For MgSiN2 (Pna2_1), the strain along [010] under uniaxial stress is to be found at which the band gap equals 3.996 eV to within 0.006 eV. The question is answered by calculations with PBEsol, using the unnamed code. No settings other than -1.2, 0, +1.2 and +2.4 % were considered in the calculations.

A first run is made at 0 %. It gives 4.037 eV. As the value is too high and a single run gives no direction, a further run at +1.2 % is required. It gives 3.999 eV. This value lies within the tolerance, so the search was concluded after two runs.